Task: search 13 crystals that contain aluminium for a band gap of 2.83 eV within 0.10 eV, running LDA in Quantum ESPRESSO for one candidate at a time. The structures had been relaxed beforehand with a different method, PBEsol.

The table below lists the mean atomic mass of each candidate, known in advance.

```
candidate           structure  mean atomic mass (u)
GaAl3N4                 P-43m                    26
Al12W                    Im-3                    39
AlGa2InAsP3                Pm                    56
AlNi3C                  Pm-3m                    43
AlIn2AsP2               I-4m2                    66
K2NaAlF6                Fm-3m                    24
Al2SbAs                  P3m1                    63
Ti3TaAl6Ni2              P2/m                    50
Ga3AlN4                 Pm-3m                    37
Al2GaN3                 P-3m1                    28
YAlO3        cubic perovskite                    33
Al5As3P2                  R3m                    42
Al3BAs2N2                Pmm2                    34
```

Guide: in earlier results for crystals that contain aluminium, the band gap is mostly smaller where the mean atomic mass is higher.

Calculating Al2SbAs first yields a band gap of 0.19 eV. The result is below the target, so we move to a lower mean atomic mass and take AlNi3C, at 43 u. Result: 0.00 eV. The result for AlNi3C moved away from the target, against the rule of thumb, so mean atomic mass is not all that counts. The search goes on. Since the value is too low, K2NaAlF6 follows, its mean atomic mass being lower at 24 u. It yields 6.81 eV. By a straight line through the last two points, the target needs a mean atomic mass near 35 u. Al3BAs2N2, with 34 u, is closest among the rest and yields 0.00 eV. A straight line through the last two results puts the target at a mean atomic mass of about 30 u. Of the crystals left, Al2GaN3 comes nearest (28 u), and it gives 2.74 eV. This is the crystal sought, found after five runs.